Selecting crystals of two elements by their band gap: a worked example

This search goes through 9 crystals of two elements to find one with a band gap of 1.63 eV, within 0.10 eV. Candidates are calculated one by one with r2SCAN+D3(BJ), using VASP 6.6.1. Before choosing, we collect what is already known. Earlier calculations provide the mean nearest-neighbour distance for each candidate:

| candidate | structure | mean nearest-neighbour distance (Å) |
|---|---|---|
| SiC | wurtzite | 1.8765 |
| Ga2Se5 | C2/m | 2.4206 |
| TeCl | C2/m | 2.6166 |
| Sr2N | R-3m | 2.5952 |
| RuBr3 | P6_3/mcm | 2.4971 |
| SiS2 | P2_1/c | 2.1262 |
| La5Si3 | I4/mcm | 3.0033 |
| Bi7As | R3m | 2.9333 |
| BaS2 | I4/mmm | 2.4736 |

To decide which candidate to try, we use what is known about crystals of two elements. Earlier results show that those with a larger mean nearest-neighbour distance mostly have a smaller band gap. Starting with Bi7As, we obtain 0.00 eV. The result is below the target. The next choice is a crystal with a smaller mean nearest-neighbour distance: BaS2, at 2.4736 Å. It gives 1.61 eV. This crystal meets the target of 1.63 eV within the tolerance. The search ends here, after two runs.